# The work function of films with (110) faces that contain gold and a search for a target value

The question here is which of 10 films with (110) faces that contain gold has a work function of 2.7 eV, within 0.1 eV. The work function is calculated one candidate at a time with PBE in VASP.

Earlier calculations give the mean nearest-neighbour distance for every candidate, as shown in the following table.

```
candidate,crystal structure,film,mean nearest-neighbour distance (Å)
Zn2Cu5Au3(110),–,"10 Å, Zn at the surface",2.6431
ZnAu(110),CsCl type,6.7 Å,2.7539
HfAuPd(110),–,"10 Å, Au at the surface",2.7849
TiCoAuMo(110),P4mm,9.0 Å,2.5287
YAu(110),CsCl type,7.6 Å,3.0390
La2ZnAu(110),P4/mmm,5.4 Å,3.0494
MnCo2Au(110),Pmm2,8.6 Å,2.4603
LuAuSn(110),half-Heusler,11.8 Å,2.8604
AgAu(110),P4/mmm,6.2 Å,2.8867
Zn2CoAu(110),P4/mmm,6.6 Å,2.5642
```

For films with (110) faces that contain gold, previous calculations suggest that a larger mean nearest-neighbour distance usually goes together with a smaller value of the work function. The search made use of this trend.

HfAuPd(110) is calculated first, with a result of 4.5 eV.

Since the result is above the target, a crystal with a larger mean nearest-neighbour distance is chosen next. This is La2ZnAu(110), whose mean nearest-neighbour distance is 3.0494 Å, and it gives 2.8 eV.

Since this lies within the tolerance, this crystal is the one being searched for.